**A search of crystals of space group Cmcm for a chosen formation energy**

The aim is to identify, among 16 crystals of space group Cmcm, a crystal with a formation energy of −1.1364 eV/atom within 0.1000 eV/atom, calculating the formation energy of one candidate after another with r2SCAN in VASP. What is known beforehand is the mean atomic mass of each candidate, as given below.

| candidate | mean atomic mass (u) |
|---|---|
| Cu2AgBr3 | 79 |
| BaCaZr2O6 | 46 |
| CsCu2Cl3 | 61 |
| TiAl | 37 |
| CaZrO3 | 36 |
| BiPSe4 | 93 |
| TaFeO4 | 50 |
| Pt6Si2Ge | 144 |
| CuAgSe | 83 |
| Sr3Sn2O7 | 51 |
| MgTi2O5 | 25 |
| CaTi2O5 | 27 |
| CoB | 35 |
| SrPtS2O | 73 |
| YRe2GeC | 109 |
| AlSb | 74 |

Earlier results for crystals of space group Cmcm show that those with a higher mean atomic mass mostly have a higher formation energy, and this guides the choice of candidates.

Starting with AlSb, the calculation gives 0.0119 eV/atom. Since the result lies above the target, the next candidate should have a lower mean atomic mass. The crystal BaCaZr2O6, with 46 u, gives −3.6014 eV/atom. A linear estimate through the previous two points places the target at a mean atomic mass near 65 u. Of the untried candidates, CsCu2Cl3 with 61 u lies closest and comes out at −1.1627 eV/atom. This meets the target of −1.1364 eV/atom within the tolerance, so this crystal is the match, after three runs.